Using PET-MAD-S 1.6 in UPET 0.3.1, runs at several settings of pressure are made until the basal-plane lattice thermal conductivity at 300 K of GaAlN2 (R3m) lies within 2 W/(m K) of 172 W/(m K). Results can be obtained for 0, 1.5, 3 and 4.5 GPa, and for no other settings.

Starting at 0 GPa, the result is 167 W/(m K). Result of the first run: too low, at an extreme setting. That leaves the settings on one side only. Next: 1.5 GPa, which gives 175 W/(m K). Between the neighbouring settings 0 GPa and 1.5 GPa the result passes the target of 172 W/(m K), yet both miss the tolerance. So the search ends without a match. 1.5 GPa comes closest with 175 W/(m K), and a straight line between the two points gives about 0.9 GPa for the target.